The search concerned Fe4Co (Fmmm): at which strain along [010] under uniaxial stress would its volume per atom be 11.434 Å³, within 0.010 Å³? It was carried out with PBE in VASP. Calculations could be performed at -2, -1, 0, +1 and +2 %, and at these settings alone.

The first run, at 0 %, gave 11.481 Å³.

The current result was too high. As stretching a crystal usually gives it more volume, the setting was moved to -1 %, where the value came out at 11.431 Å³.

Since the value was within the tolerance, the search concluded, having required two runs in all.

Interpolated between the runs, the setting for exactly 11.434 Å³ came out at about -0.94 %.